Setting the share of Si replaced by Sb so that PdPtSi2 (Pmn2_1) has the required lattice parameter c

Problem: at which share of Si replaced by Sb does the lattice parameter c of PdPtSi2 (Pmn2_1) reach 6.16 Å, to within 0.01 Å? This is answered by calculations with PBE in VASP. Calculations can only be run at the following settings: 0, 6.25, 12.5 and 25 %.

Starting at 6.25 %, the calculation gives 6.10 Å. Too low, but the direction cannot be judged from one point. A second run at 25 % gives 6.29 Å.

Linearly, the target would lie at about 12.2 %. The closest setting available is 12.5 %. It gives 6.17 Å. This is within the tolerance of the target, so the search ends here.